The task is to find, among 9 crystals that contain arsenic, a crystal whose band gap lies within 0.02 eV of 1.60 eV. Candidates are calculated one after the other with HSE06@PBE in GPAW. Structural relaxation had been done earlier, with LDA. The following table lists the candidates and their mean atomic masses, which are already known.

| candidate | mean atomic mass (u) |
|---|---|
| Al2AsP (Pmn2_1) | 40 |
| B3SbAs2 (Imm2) | 51 |
| Al2Ga3As2P3 (Cm) | 51 |
| Al2In2As3P (Cm) | 67 |
| Al2GaAsP2 (P3m1) | 43 |
| Al2In2SbAs3 (Pm) | 79 |
| Al6As5P (P3m1) | 47 |
| AlGa3As3P (Pm) | 61 |
| GaAlAs2 (P-4m2) | 62 |

Since earlier results for crystals that contain arsenic show that those with a higher mean atomic mass mostly have a smaller band gap, the mean atomic mass of each candidate offered a guide to where its band gap would lie. Al2In2SbAs3 is calculated first. Its band gap is 1.15 eV. With the value too low, a candidate with a lower mean atomic mass follows. AlGa3As3P, whose mean atomic mass is 61 u, gives 1.81 eV. A straight line through the last two results puts the target at a mean atomic mass of about 67 u. Of the candidates left, Al2In2As3P comes nearest (67 u), and it gives 1.61 eV. The crystal therefore meets the condition, and no further candidates need to be checked.